I looked among 13 crystals of space group Pmmm that contain silicon for a density of states near the Fermi level of 0.69 states/eV per atom, within 0.01 states/eV per atom. The density of states near the Fermi level was calculated for one candidate after another, with PBEsol in VASP 6.6.1.

Values of the volume per atom from earlier calculations are available for all candidates. They are listed here.

```json
[
  {"candidate": "Ti2TaPdSi4", "volume per atom (Å³)": 14.424},
  {"candidate": "TiPdSi2", "volume per atom (Å³)": 13.827},
  {"candidate": "ZrHf3Si4", "volume per atom (Å³)": 17.120},
  {"candidate": "ZrTi2NbSi4", "volume per atom (Å³)": 15.331},
  {"candidate": "NbV3Si4", "volume per atom (Å³)": 13.345},
  {"candidate": "ZrMoSiGe", "volume per atom (Å³)": 16.221},
  {"candidate": "K6SiTe", "volume per atom (Å³)": 54.102},
  {"candidate": "ZrNbNi2Si4", "volume per atom (Å³)": 13.896},
  {"candidate": "NbVSi2", "volume per atom (Å³)": 14.175},
  {"candidate": "Zr2TiTaSi4", "volume per atom (Å³)": 16.107},
  {"candidate": "ZrTi2PdSi4", "volume per atom (Å³)": 14.873},
  {"candidate": "ZrTaSiGe", "volume per atom (Å³)": 16.985},
  {"candidate": "ZrHf2TiSi4", "volume per atom (Å³)": 16.428}
]
```

I relied on a trend seen in earlier results for crystals of space group Pmmm that contain silicon: where the volume per atom is larger, the density of states near the Fermi level mostly falls.

1. My first calculation was for ZrHf3Si4. The result is 0.43 states/eV per atom.
2. That is too low, so I turned next to a crystal with a smaller volume per atom: NbV3Si4, whose volume per atom is 13.345 Å³. It gives 0.69 states/eV per atom.

This crystal is the one I was looking for.